**Selecting from crystals that contain aluminium by effective electron mass**

The aim is to find, among 9 crystals that contain aluminium, one with an effective electron mass of 0.6 mₑ, within 0.1 mₑ. Candidates are calculated one after another with WC in FLEUR. The crystal structures were relaxed beforehand with PBEsol.

Earlier calculations give the minimum direct gap for each candidate, as listed below.

| candidate | structure | minimum direct gap (eV) |
|---|---|---|
| CaHfAl2O6 | Imm2 | 4.2 |
| SrZrAl2O6 | P4/mmm | 2.3 |
| Sc2AlInN4 | P2/m | 1.5 |
| ScAl3O6 | R3 | 5.2 |
| ScAl3N4 | P3m1 | 3.0 |
| YAlN2 | P-4m2 | 2.2 |
| InAlN2 | R3m | 0.8 |
| InAlSb2 | P-4m2 | 0.5 |
| YAlInN3 | P3m1 | 1.9 |

For crystals that contain aluminium, earlier results show that the effective electron mass is mostly larger where the minimum direct gap is larger. This helps in choosing which candidate to try.

The first candidate is ScAl3O6. Its effective electron mass comes out as 2.5 mₑ. The result is above the target. A crystal with a smaller minimum direct gap is next, Sc2AlInN4 at 1.5 eV, and it gives 0.5 mₑ. This is the crystal the search was aiming for.